### Search among crystals of space group P2/m for a wanted volume per atom

The task was to find which of 12 crystals of space group P2/m had a volume per atom of 34.41 Å³, within 0.20 Å³. The volume per atom was calculated with r2SCAN in the unnamed code for one candidate at a time. For all candidates, the mean atomic mass was available in advance, as listed in the following table.

| candidate | mean atomic mass (u) |
|---|---|
| TiTaNb2C4 | 58 |
| ZrHfW2O8 | 64 |
| Mg3ZnO4 | 25 |
| CoNiIrRuSi8 | 53 |
| Ti3VO8 | 27 |
| BiSb | 165 |
| SiGeSn2O8 | 39 |
| NiIr2RuSi8 | 64 |
| Si2GeSnO8 | 31 |
| Ti3NbO8 | 30 |
| Ti3TaO8 | 38 |
| TaW3O8 | 72 |

Earlier results for crystals of space group P2/m showed that those with a higher mean atomic mass mostly had a larger volume per atom, and this guided the choice of candidates.

The first candidate was SiGeSn2O8, whose volume per atom came out at 10.26 Å³.

The value fell short of the target, so the search turned to a crystal with a higher mean atomic mass, TaW3O8 at 72 u. The result was 11.18 Å³.

That was too low, so a crystal with a higher mean atomic mass came next: BiSb, whose mean atomic mass was 165 u. It gave 34.44 Å³.

That result matched 34.41 Å³ within the tolerance, so the search stopped after three runs.